One at a time, 11 crystals of space group R3m that contain nitrogen are calculated with MACE-MPA-0 in MACE 0.3.16 until one has an elastic constant C33 of 178 GPa, within 10 GPa.

Earlier calculations give the formation energy of each candidate, as listed below.

```
candidate  formation energy (eV/atom)
TiAlCN                          −0.83
ZrAlCN                          −0.77
TiMoN                           −0.83
Sc3AlInN5                       −1.31
Al2PN                           −0.78
ScAlGa2N4                       −0.78
MgSnN2                          −0.30
ZrTaSiN                         −0.77
HfV4CN4                         −1.06
AlIn3SbN3                        0.02
HfAlCN                          −0.87
```

Earlier results suggest a rule for crystals of space group R3m that contain nitrogen. Those with a higher formation energy mostly show a lower elastic constant C33, and the next candidate is picked accordingly.

1. The first candidate is Sc3AlInN5, with an elastic constant C33 of 378 GPa.
2. That is too high, so next comes a crystal with a higher formation energy: ZrAlCN, at −0.77 eV/atom. It gives 421 GPa.
3. The result for ZrAlCN moved away from the target, against the rule of thumb. So formation energy is not all that counts. The search continues. Since the value is too high, AlIn3SbN3 is chosen for its higher formation energy of 0.02 eV/atom. Its result is 178 GPa.

The crystal matches the target of 178 GPa, so no further crystals need checking.